The question for NaCl (rock salt) is at which share of Cl replaced by Br its band gap reaches 4.3 eV, within 0.1 eV. We answer it with PBEsol calculations in VASP. The calculations can only be run at the following settings: 0, 25, 50, 75 and 100 %.

We start at 100 % and obtain 4.1 eV.

Since the first run, made at the end of the range, gave a value that was too low, every setting that could raise it lies on the same side. We take 75 % next and find 4.3 eV. This result is close enough to the target of 4.3 eV, and the search stops after two runs.